**The formation energy of crystals that contain tellurium and the choice of a crystal**

Calculations with SevenNet-l3i5+D3(BJ) in SevenNet, one candidate at a time, are to find which of 10 crystals that contain tellurium has a formation energy of -0.2327 eV/atom within 0.0100 eV/atom.

The table gives the known mean atomic mass of each candidate.

| candidate | structure | mean atomic mass (u) |
|---|---|---|
| BaLiTeF | P4/nmm | 72.72 |
| Bi5SbTe9 | Cm | 154.34 |
| Sb2Te3 | Pnma | 125.26 |
| BiSb3Te4SeS | Cm | 119.57 |
| Bi4Te2SeS3 | Pm | 126.63 |
| Ga3In5Te3Se5 | Cm | 97.56 |
| Bi5SbTe5Se4 | Cm | 141.37 |
| ZnIn2Te4 | I-4 | 115.06 |
| WMo3Te2Se6 | Pm | 100.06 |
| BiSbTe2Se | R3m | 132.98 |

Earlier results for crystals that contain tellurium show that those with a higher mean atomic mass mostly have a higher formation energy. The choice of candidate follows this rule. First, Sb2Te3 is calculated, giving -0.0940 eV/atom. Since the result lies above the target, the next candidate should have a lower mean atomic mass. The choice is BiSb3Te4SeS (119.57 u), giving -0.2426 eV/atom. This is the crystal in question, and no further candidates need be examined.